Which thickness of a film with (11-20) faces brings the mean nearest-neighbour distance of InCuO2 (R-3m) to 1.885 Å? We accept anything within 0.001 Å. To find out, we run PET-MAD-S 1.6 in UPET 0.3.1. There are runs at 5, 6.6, 8.3 and 9.9 Å. Those are the only settings we can use.

First try: 6.6 Å. That gives 1.895 Å.

The value is above the target. We do not yet know the direction, so the next run is at 5 Å. That gives 1.885 Å.

That is close enough to the target. The search took two runs.